The task: among 15 crystals of space group P6_3/mmc that contain sulfur, find one whose formation energy is −1.78 eV/atom, within 0.04 eV/atom. We run PET-OMat-S in UPET for one crystal at a time.

Here is the mean nearest-neighbour distance of each candidate, as found in earlier calculations.

```
candidate,mean nearest-neighbour distance (Å)
LiS,2.38
Nb2CS,2.32
BaVS3,2.58
AlAuS2,2.34
ScInS3,2.56
Ti2CS,2.25
LiTaS2,2.33
YS,2.69
Ga2CS,2.30
BaTiS3,2.63
SrNiS3,2.46
TaSnS2,2.58
AlAgS2,2.39
Nb2BS,2.36
AlCuS2,2.22
```

We can lean on earlier results for crystals of space group P6_3/mmc that contain sulfur. In those, crystals with a larger mean nearest-neighbour distance mostly had a lower formation energy. The choice follows this trend.

Our first calculation is for LiS. It gives −0.95 eV/atom.

Too high. The next candidate should have a larger mean nearest-neighbour distance. We choose BaTiS3, whose mean nearest-neighbour distance is 2.63 Å, and get −1.66 eV/atom.

A straight line through the last two results puts the target at a mean nearest-neighbour distance of about 2.67 Å. Of the crystals left, YS comes nearest, at 2.69 Å. It gives −1.79 eV/atom.

This is the crystal we were looking for.